## Search of crystals that contain tin for a target band gap

Candidates: 8 crystals that contain tin. The band gap of each is calculated in turn with HSE06@PBE in GPAW until one reaches 1.07 eV within 0.05 eV. Before these calculations, all structures had been relaxed with r2SCAN+rVV10. The table below gives the mean atomic mass of every candidate, which is known beforehand.

<table>
<tr><th>candidate</th><th>mean atomic mass (u)</th></tr>
<tr><td>PtSnSe2S2 (Pm)</td><td>89</td></tr>
<tr><td>MgSnO2 (P4mm)</td><td>44</td></tr>
<tr><td>SnPbSe2 (Amm2)</td><td>121</td></tr>
<tr><td>GeSn3O4 (Cm)</td><td>62</td></tr>
<tr><td>GeSnSe2 (Pm)</td><td>87</td></tr>
<tr><td>Ge3Sn5O8 (Imm2)</td><td>59</td></tr>
<tr><td>PbSnS2 (P3m1)</td><td>98</td></tr>
<tr><td>Sn4Te2SeS (Pm)</td><td>105</td></tr>
</table>

The choice of candidate follows a trend seen in earlier results for crystals that contain tin. There, a higher mean atomic mass mostly comes with a smaller band gap.

Candidate 1: Sn4Te2SeS. Result: 0.54 eV. The result is below the target, so the next candidate has a lower mean atomic mass: GeSnSe2, at 87 u. It gives 1.05 eV. The target of 1.07 eV is met by this crystal, and the search stops here.